Goal: a volume per atom of 10.453 Å³ (within 0.009 Å³) for Co (hcp), to be reached by adjusting the strain along [0001] under uniaxial stress. All runs used PBEsol in VASP. We could run the calculations at -1, 0, +1 and +2 %, and at no other settings.

The series began at +1 %, with a result of 10.387 Å³.
Since the value was too low and stretching a crystal usually gives it more volume, the setting was moved to +2 %. That run gave 10.450 Å³.
The result lay within the tolerance, so the search stopped there.